This section traces a search for the share of Ga replaced by Ag at which the density of TaGa3 (I4/mmm) equals 11.9 g/cm³, within 0.1 g/cm³, based on MACE-MPA-0 calculations performed in MACE 0.3.16. Calculations are available only at the following settings: 0, 33.3, 50, 83.3 and 100 %.

Starting at 83.3 %, the result is 11.7 g/cm³. Being below the target, this result calls for a second run to fix the direction. At 33.3 %, the value is 10.5 g/cm³. The last step went the wrong way, so the next run is on the other side, at 100 %. It gives 11.9 g/cm³. This meets the target of 11.9 g/cm³ within the tolerance, which concludes the search after three runs.

For reference, all of these runs are collected in the following table in the order they were made.

```
share replaced (%)  density (g/cm³)
83.3                           11.7
33.3                           10.5
100                            11.9
```